Calculations at the PBEsol level with VASP 6.6.1 were used to find the pressure for which the mean nearest-neighbour distance of TiSi3C4 (P3m1) equals 1.8968 Å to within 0.0006 Å. Runs can be performed only at the settings 0, 1.5, 3 and 4.5 GPa, and no intermediate values are accessible.

A first run at 3 GPa gave 1.9009 Å. The value obtained so far was too high. Since pressure usually brings the atoms closer together, the search moved to 4.5 GPa, which gave 1.8967 Å. The deviation from the target of 1.8968 Å is smaller than the tolerance, and the search was stopped at this point. Interpolation between the runs places a value of exactly 1.8968 Å at about 4.46 GPa.